## A crystal with a chosen ionisation energy among films that contain scandium

Candidates from a set of 11 films that contain scandium are calculated one at a time with r2SCAN in the unnamed code, until one shows an ionisation energy of 3.9 eV within 0.1 eV. Earlier calculations provide the band gap for every candidate, as the following table shows.

| candidate | crystal structure | film | band gap (eV) |
|---|---|---|---|
| Sc2AlCu3O6(11-20) | – | 10 Å, Al at the surface | 2.498 |
| Sc2SeC(11-20) | R3m | 9.5 Å | 1.013 |
| ScGaN2(10-10) | R-3m | 5.4 Å | 1.188 |
| ScTaO4(110) | P2/c | 3.7 Å | 4.157 |
| ScAl2InO6(001) | P2_1/c | 10.3 Å | 2.405 |
| ScInCdO4(11-20) | R3m | 5.2 Å | 1.805 |
| Sc4AlN5(100) | I4/m | 3.5 Å | 1.801 |
| Sc2InN3(010) | Immm | 6.9 Å | 1.540 |
| ScPO4(100) | I-4 | 8.6 Å | 3.175 |
| Sc2GaN3(100) | Cmc2_1 | 10.7 Å | 1.391 |
| YScInN3(11-20) | P3m1 | 5.0 Å | 0.676 |

For films that contain scandium, earlier results link a larger band gap to a higher ionisation energy in most cases, which directs the search.

For ScTaO4(110), the first candidate, we obtain an ionisation energy of 7.2 eV. Being above the target, this points to a crystal with a smaller band gap, and ScInCdO4(11-20), at 1.805 eV, yields 5.5 eV. To bring the value down, we select YScInN3(11-20), whose band gap of 0.676 eV is smaller, and obtain 3.6 eV. The straight line through the last two results meets the target at a band gap of about 0.854 eV, so Sc2SeC(11-20), with 1.013 eV, comes next. It gives 3.8 eV. This crystal meets the requirement, and no further candidates need checking.